Tuning the mean nearest-neighbour distance of Ta3Al5 (Pmmm) by biaxial strain in the (001) plane

For Ta3Al5 (Pmmm), which biaxial strain in the (001) plane gives a mean nearest-neighbour distance of 2.781 Å, within 0.002 Å? Each run is a PBE calculation in VASP 6.6.1. The set of possible settings is fixed. It consists of -2, -1, 0, +1 and +2 %.

At 0 %, the first run gives 2.774 Å. Because stretching a crystal usually moves its atoms apart and the current value is too low, the next setting to try is +2 %. This yields 2.787 Å.

From the last two runs, a straight line puts the target at about +1.1 %. At +1 % the value is 2.781 Å. That meets the tolerance, and the search stops after three runs.